Which of 10 crystals that contain magnesium has a minimum direct gap of 2.870 eV, within 0.080 eV? To answer this, the minimum direct gap was calculated for one candidate at a time with HSE06 in VASP. Structural relaxation had been carried out separately with r2SCAN, prior to the calculations reported here. The table that follows gives the mean atomic mass of each candidate, known in advance.

<table>
<tr><th>candidate</th><th>structure</th><th>mean atomic mass (u)</th></tr>
<tr><td>MgZnS2</td><td>P4/mmm</td><td>38</td></tr>
<tr><td>MgZn2CdO4</td><td>Amm2</td><td>41</td></tr>
<tr><td>MgHg4Te5</td><td>I-4m2</td><td>146</td></tr>
<tr><td>Mg2ZnN2</td><td>P-3m1</td><td>28</td></tr>
<tr><td>Mg4ZnO5</td><td>I4/mmm</td><td>24</td></tr>
<tr><td>MgCdPb2O4</td><td>P4mm</td><td>77</td></tr>
<tr><td>Mg2InAgS4</td><td>I-42m</td><td>50</td></tr>
<tr><td>Mg2Zn2CdS5</td><td>I-4m2</td><td>45</td></tr>
<tr><td>MgCd3O4</td><td>Amm2</td><td>53</td></tr>
<tr><td>MgZn2Se3</td><td>P-3m1</td><td>65</td></tr>
</table>

Earlier results for crystals that contain magnesium show that those with a higher mean atomic mass mostly have a smaller minimum direct gap. This trend guided the choice of candidates. Calculation starts with MgZn2Se3, which gives 1.356 eV. Below target. Next is Mg4ZnO5, chosen for its lower mean atomic mass (24 u), with the result 5.487 eV. Next, Mg2InAgS4 is chosen, since its mean atomic mass of 50 u lies nearest to 50 u, where a straight line through the last two results meets the target. It gives 2.843 eV. Hence this crystal is the one being looked for, and no further candidates need to be examined.